## Mean nearest-neighbour distance of CsPbBr2Cl (P4/mmm) as a function of biaxial strain in the (100) plane

Which biaxial strain in the (100) plane gives CsPbBr2Cl (P4/mmm) a mean nearest-neighbour distance of 3.0744 Å, to within 0.0030 Å? Calculations with PBEsol in VASP are used to find out. Consider only -1.6, -0.8, 0, +0.8 and +1.6 %, since runs at any other setting are not possible here.

Start with +0.8 %. The result is 3.1278 Å. The current result is too high. It is known that stretching a crystal usually moves its atoms apart. The search therefore moves to 0 %, which gives 3.1130 Å. From the last two runs, a linear estimate gives -2.09 %. The run at the nearest setting, -1.6 %, yields 3.0751 Å. The tolerance is satisfied, and the search is complete.

The runs described above are listed below in the order in which they were made.

```
strain (%)  mean nearest-neighbour distance (Å)
0.8                                      3.1278
0                                        3.1130
-1.6                                     3.0751
```